Selecting among crystals of space group Cmm2 by Young's modulus

Among 10 crystals of space group Cmm2, the task is to find one with a Young's modulus of 47.2 GPa, within 10.0 GPa. The Young's modulus is calculated with SevenNet-0+D3(BJ) in SevenNet, one candidate at a time. The following table gives the formation energy of the candidates, based on earlier calculations.

| candidate | formation energy (eV/atom) |
|---|---|
| Ba3HfTi2O9 | -3.3170 |
| Hf2SiSnO8 | -2.8608 |
| Sc2ZnSe2S2 | -1.3103 |
| Si2GeSnO8 | -2.1856 |
| HfSi2GeO8 | -2.6039 |
| Zr2SnPbO8 | -2.3365 |
| ZrSi2GeO8 | -2.5271 |
| ZnAl2Se2S2 | -0.9556 |
| Zn2CdHgTe2Se2 | -0.4003 |
| ZnIn2Se2S2 | -0.6492 |

Since earlier results for crystals of space group Cmm2 mostly pair a higher formation energy with a lower Young's modulus, the formation energy of each candidate serves as a guide to its Young's modulus.

1. Starting with ZnAl2Se2S2, the calculated Young's modulus is 63.7 GPa.
2. This is too high, so the next candidate has a higher formation energy: ZnIn2Se2S2, whose formation energy is -0.6492 eV/atom. It gives 44.0 GPa.

That value is close enough to 47.2 GPa, so this crystal is the one sought, found after two runs.